## Finding the share of Si replaced by Ge that gives Si (Ia-3) a target density of states near the Fermi level

We look for the share of Si replaced by Ge at which Si (Ia-3) has a density of states near the Fermi level of 0.198 states/eV per atom, within 0.005 states/eV per atom, using PBE calculations in GPAW. Calculations are available only at the following settings: 12.5, 50, 87.5 and 100 %.

Starting at 50 %, the run gives 0.153 states/eV per atom. The value is below the target, but the direction is not yet known, so we try 12.5 %. This gives 0.125 states/eV per atom. That moved away from the target. A run on the other side, at 87.5 %, gives 0.201 states/eV per atom. That falls within the tolerance, which ends the search. It took three runs in total.